I wanted to find out which of 11 crystals of space group Pm had a mean nearest-neighbour distance of 2.70 Å, within 0.02 Å. The candidates were calculated one at a time with PET-OMat-S in UPET 0.3.1. For all candidates, the mean atomic mass was already available, as shown in the table.

```
candidate     mean atomic mass (u)
Y3Al3In2N8                    43.1
Zn5HgTe6                     107.8
Zn2Pb4Te5Se                  139.7
AlIn7Sb2As6                   95.2
NiPd2PtSiGe3                  89.1
Fe3CoSe2S2                    56.1
Be2Ge2AsP3                    41.4
CoIr3Si4                      93.5
Ta4W2CN5                      97.8
ZrV2IrSi4                     62.2
AlInAsP                       61.9
```

Earlier results for crystals of space group Pm showed that those with a higher mean atomic mass mostly had a larger mean nearest-neighbour distance, and this was used to guide the choice of candidates.

1. I started with AlInAsP, which gave 2.47 Å.
2. Since the result was below the target, I moved to a higher mean atomic mass and took NiPd2PtSiGe3 (89.1 u). This gave 2.44 Å.
3. With NiPd2PtSiGe3, the value moved away from the target instead of toward it. This showed that the mean atomic mass alone did not decide the result, and the search was continued. Because the result was too low, the search turned to a higher mean atomic mass. Zn5HgTe6, with a mean atomic mass of 107.8 u, gave 2.69 Å.

This crystal was therefore the one sought, found after three runs.